The aim is a crystal with a band gap of 2.122 eV, within 0.030 eV, chosen from 9 crystals of space group P-43m that contain tellurium. Candidates are calculated one by one with HSE06@PBE in GPAW 26.7.0. I should add that the structures themselves were relaxed earlier with LDA, not with the method used for these values. Each candidate comes with a known mean atomic mass, given in this table.

\begin{tabular}{lr}
\hline
candidate & mean atomic mass (u) \\
\hline
Cd4TeS3 & 84 \\
Li2Zn3Te4 & 80 \\
Zn3CdTe4 & 102 \\
NaLiZn3Te4 & 82 \\
ZnCd3Te4 & 114 \\
Cd4Te3Se & 114 \\
Na2Zn3Te4 & 84 \\
Cd3HgTe4 & 131 \\
Cd4Te3S & 108 \\
\hline
\end{tabular}

Earlier results tell me that, for crystals of space group P-43m that contain tellurium, the band gap mostly goes down when the mean atomic mass goes up. This guides which candidate I try next.

1. To begin, I calculate ZnCd3Te4 and obtain a band gap of 1.758 eV.
2. That is too low, so I turn to a crystal with a lower mean atomic mass: Zn3CdTe4, at 102 u. It gives 2.115 eV.

This is near enough to 2.122 eV, and I take this crystal as the one sought.